### Searching crystals that contain aluminium for a target effective electron mass

PBEsol calculations in the unnamed plane-wave code are run on 10 crystals that contain aluminium, one at a time, until one shows an effective electron mass of 0.438 mₑ within 0.020 mₑ. Each candidate's minimum direct gap is already available from earlier calculations, as shown here.

```
candidate,minimum direct gap (eV)
BaHfAl2O6 (R32),3.25
AlGa2InS6 (R3),1.14
Al2GaIn3N6 (Cm),0.65
GaAlAs2 (P-4m2),1.07
AlHO2 (Pa-3),5.42
LaAl2BO6 (R32),3.11
AlGa4As5 (R3m),0.59
MgHfAl2O6 (R3),5.13
LaAlO3 (R-3c),3.97
GaAlN2 (P-6m2),1.86
```

Earlier calculations on crystals that contain aluminium show minimum direct gaps and effective electron masses rising mostly together: a larger minimum direct gap tends to come with a larger effective electron mass. The search relies on this.

For AlGa2InS6, the first candidate, the calculated effective electron mass is 0.108 mₑ. The result lies below the target. A crystal with a larger minimum direct gap comes next, LaAl2BO6 (3.11 eV), and gives 0.448 mₑ. That matches the target of 0.438 mₑ, and the search among the crystals stops here.